### Candidates among crystals that contain hafnium for a specified formation energy

Question: which of 10 crystals that contain hafnium reaches a formation energy of −1.114 eV/atom, within 0.090 eV/atom? I compute candidates one by one using r2SCAN in VASP 6.6.1.

The table below lists the mean nearest-neighbour distance of every candidate, taken from earlier calculations.

```json
[
  {"candidate": "Hf4Ta3C7", "structure": "C2/m", "mean nearest-neighbour distance (Å)": 2.26},
  {"candidate": "Zr2Hf3N5", "structure": "C2/m", "mean nearest-neighbour distance (Å)": 2.24},
  {"candidate": "Zr5Hf3N8", "structure": "P-6m2", "mean nearest-neighbour distance (Å)": 2.27},
  {"candidate": "Hf2SiGeO8", "structure": "Imm2", "mean nearest-neighbour distance (Å)": 1.86},
  {"candidate": "HfPbO3", "structure": "Amm2", "mean nearest-neighbour distance (Å)": 2.10},
  {"candidate": "HfSiO4", "structure": "P-3m1", "mean nearest-neighbour distance (Å)": 1.74},
  {"candidate": "La4HfTi3O14", "structure": "R-3m", "mean nearest-neighbour distance (Å)": 2.07},
  {"candidate": "CaSc2HfO6", "structure": "P4/mmm", "mean nearest-neighbour distance (Å)": 2.12},
  {"candidate": "HfPt2", "structure": "I4/mmm", "mean nearest-neighbour distance (Å)": 2.78},
  {"candidate": "ZrHfNbAlO8", "structure": "I-4", "mean nearest-neighbour distance (Å)": 1.89}
]
```

Guide for the choice: in earlier results for crystals that contain hafnium, crystals with a larger mean nearest-neighbour distance have mostly had a higher formation energy. My first run is for HfPbO3. The formation energy is −2.855 eV/atom. Too low. I pick HfPt2, with a larger mean nearest-neighbour distance of 2.78 Å, and get −1.133 eV/atom. The result is close enough to −1.114 eV/atom. I take this crystal as the answer.